Which of 13 crystals that contain tin has a transverse speed of sound of 2.80 km/s, to within 0.08 km/s? The transverse speed of sound is calculated for one candidate at a time, with PET-MAD-S 1.6 in UPET 0.3.1.

For each candidate the mean nearest-neighbour distance is known from earlier work, and the values are shown below.

| candidate | structure | mean nearest-neighbour distance (Å) |
|---|---|---|
| SnS2 | Fd-3m | 2.5791 |
| Ge3Sn5Pb2 | Cm | 2.6707 |
| InCu4Sn | F-43m | 2.6552 |
| PtSnTe4 | Imma | 2.7515 |
| Si11Sn | P3m1 | 2.3805 |
| Ba4CdHgSn2 | R-3m | 3.6418 |
| GeSn2Pb | Pmm2 | 2.7565 |
| Al3Pd4Sn | R3 | 2.5972 |
| Si3Sn | P-4m2 | 2.4395 |
| ZnSnAs2 | I-42d | 2.5041 |
| In2Ag7Au2Sn | Amm2 | 2.9110 |
| Si5Ge6Sn3 | R3m | 2.4572 |
| PtSnSe4 | Imma | 2.5577 |

To guide the choice, we rely on earlier results for crystals that contain tin: where the mean nearest-neighbour distance is larger, the transverse speed of sound is mostly lower.

The search begins with Si11Sn, for which the result is 4.23 km/s. Since the value is too high, we try In2Ag7Au2Sn, whose mean nearest-neighbour distance is larger at 2.9110 Å. The result is 1.25 km/s. A straight line through the last two results puts the target at a mean nearest-neighbour distance of about 2.6351 Å. Of the remaining candidates, InCu4Sn comes nearest (2.6552 Å), and it gives 1.84 km/s. To bring the value up, we pick a crystal with a smaller mean nearest-neighbour distance: Si3Sn, at 2.4395 Å. This gives 3.40 km/s. A linear estimate from the last two results suggests a mean nearest-neighbour distance of about 2.5225 Å. Among those left, ZnSnAs2 is nearest, with 2.5041 Å. Its result is 2.44 km/s. Since the value is too low, we try Si5Ge6Sn3, whose mean nearest-neighbour distance is smaller at 2.4572 Å. The result is 2.78 km/s. This crystal meets the requirement, so no further candidates need to be checked.